Among 10 films with (001) faces, is there one whose ionisation energy comes to 3.9 eV, within 0.1 eV? The ionisation energy of each candidate is worked out in turn, using r2SCAN in the unnamed code. Here are the candidates alongside their band gap, as found in earlier calculations.

\begin{tabular}{lrrr}
\hline
candidate & crystal structure & film & band gap (eV) \\
\hline
BaTiS4(001) & C2/c & 5.6 Å & 1.843 \\
KNa2SbS4(001) & I-42m & 11.7 Å & 2.737 \\
HfO2(001) & rutile & 8.0 Å & 3.773 \\
BaMoO4(001) & I4\_1/a & 9.5 Å & 4.414 \\
Sr10Br2N5F3(001) & – & 13 Å, Br at the surface & 1.367 \\
Ge(001) & diamond & 7.1 Å, H-capped & 1.900 \\
ZnGeO3(001) & Pnma & 7.5 Å & 2.012 \\
Ba2CuP2O8(001) & C2/m & 13.2 Å & 1.398 \\
GaBiO3(001) & Pcca & 9.9 Å & 2.195 \\
HfGeO4(001) & I4\_1/a & 10.6 Å & 4.475 \\
\hline
\end{tabular}

The choice is guided by what earlier results show for films with (001) faces: those with a larger band gap mostly also have a higher ionisation energy. The first candidate is GaBiO3(001), with an ionisation energy of 4.6 eV. To bring the value down, the next choice has a smaller band gap: Ba2CuP2O8(001), at 1.398 eV, giving 5.4 eV. Here the rule of thumb fails: the value for Ba2CuP2O8(001) moves away from the target, so the band gap cannot be all that matters. The search carries on. Since the value is above the target, a crystal with a smaller band gap comes next. Sr10Br2N5F3(001), whose band gap is 1.367 eV, yields 3.9 eV. This crystal is the one the search set out to find.